## Target ionisation energy among films with (110) faces

Among 11 films with (110) faces, a crystal with an ionisation energy of 4.82 eV, within 0.09 eV, is sought. Each candidate is calculated in turn with PBEsol+D3 using SIESTA 5.4.2. For each candidate, the mean nearest-neighbour distance from previous calculations is given in the table below.

| candidate | crystal structure | film | mean nearest-neighbour distance (Å) |
|---|---|---|---|
| RbI(110) | CsCl type | 12.3 Å | 3.748 |
| Zn2CdO3(110) | Cmc2_1 | 10.1 Å | 1.969 |
| In2Ge2O7(110) | C2/m | 5.3 Å | 1.849 |
| ZnF2(110) | rutile | 13.6 Å | 1.984 |
| CdTe(110) | zinc blende | 9.2 Å | 2.768 |
| ZnO(110) | zinc blende | 4.8 Å | 1.899 |
| GaCuSe2(110) | I-42d | 7.9 Å | 2.379 |
| ZnS(110) | zinc blende | 5.8 Å | 2.286 |
| AlAs(110) | zinc blende | 22.3 Å | 2.454 |
| RbCl(110) | CsCl type | 11.0 Å | 3.328 |
| Sn2IF3(110) | Cmcm | 8.1 Å | 2.368 |

The choice of candidates follows a trend seen in earlier results for films with (110) faces, where a larger mean nearest-neighbour distance mostly goes with a lower ionisation energy.

1. Candidate 1 is AlAs(110), and the result is 5.26 eV.
2. With the result too high, the search turns to a larger mean nearest-neighbour distance. RbCl(110), with 3.328 Å, gives 5.12 eV.
3. The value lies above the target, so RbI(110), whose mean nearest-neighbour distance is larger at 3.748 Å, is calculated next. It gives 4.76 eV.

The search ends here, since this crystal meets the target within the tolerance.